The minimum direct gap of ZrSi3GeSnN8 (R3m) is to be brought to 0.973 eV (tolerance 0.010 eV) by varying the strain along [0001] under uniaxial stress. Each run uses LDA in GPAW. Structures: relaxed with r2SCAN before these calculations. Only the following settings are open for runs: -1.2, 0, +1.2 and +2.4 %.

The first calculation, at +1.2 %, yields 0.870 eV. Too low. One run does not show which way to go, so a second run at +2.4 %: 0.793 eV. Straight-line estimate: −0.4 %. Next run at the nearest available setting, 0 %. Result 0.967 eV. That meets the target 0.973 eV within tolerance. Search stopped after three runs.